We have 13 crystals that contain magnesium. We want one with an elastic constant C12 of 102 GPa, give or take 3 GPa. Each candidate is calculated in turn with PET-OMat-S+D3(BJ) in UPET. For each candidate, earlier calculations provide the mean nearest-neighbour distance. These values are collected below.

| candidate | mean nearest-neighbour distance (Å) |
|---|---|
| Mg2AsCl (R3m) | 2.5282 |
| LiMg6InO8 (P4/mmm) | 2.0732 |
| CsMgSb (P4/nmm) | 3.2136 |
| MgO (wurtzite) | 1.9755 |
| MgCdPb2P4 (I-4) | 2.5503 |
| Mg4Te3Se (P3m1) | 2.6914 |
| MgMnTe2 (P3m1) | 2.7201 |
| CaMg2Se3 (P-3m1) | 2.7571 |
| Mg3P2 (P-3m1) | 2.5596 |
| MgCu2GeTe4 (I-42m) | 2.5908 |
| Mg3Sb2 (P-3m1) | 2.8618 |
| Mg6Te2Se3S (P3m1) | 2.5674 |
| MgZrN2 (R-3m) | 2.2292 |

Earlier results for crystals that contain magnesium show a trend. Those with a larger mean nearest-neighbour distance mostly have a lower elastic constant C12. We use this to guide the choice.

The search begins with MgCu2GeTe4, which gives 45 GPa.

Too low. The next choice is MgO, whose mean nearest-neighbour distance is smaller, at 1.9755 Å. Its result is 102 GPa.

That crystal meets the target of 102 GPa. The search ends after two runs.